**Setting the biaxial strain in the (110) plane to match a wanted maximum zone-centre phonon frequency without LO shift for YN (rock salt)**

Goal of this workflow: a maximum zone-centre phonon frequency without LO shift of 235.79 cm⁻¹ (within 5.00 cm⁻¹) for YN (rock salt), reached by adjusting the biaxial strain in the (110) plane. Each run is a MACE-MPA-0+D3(BJ) calculation in MACE 0.3.16. The settings available for a run are -1.6, -0.8, 0, +0.8 and +1.6 %, and nothing in between.

The first run, at +0.8 %, gives 214.99 cm⁻¹.

This is too low. To find out which way the value moves, we make a second run at -0.8 % and get 245.13 cm⁻¹.

Going by a straight line through the two latest results, the target should be at roughly -0.30 %. So we take 0 %, the nearest available, and obtain 220.27 cm⁻¹.

Neither -0.8 % nor 0 % gives a result within the tolerance, although the target 235.79 cm⁻¹ lies between them and no setting sits in between. We report -0.8 % as the closest, with 245.13 cm⁻¹. Drawing a straight line between the two results suggests the target would be reached near -0.50 %.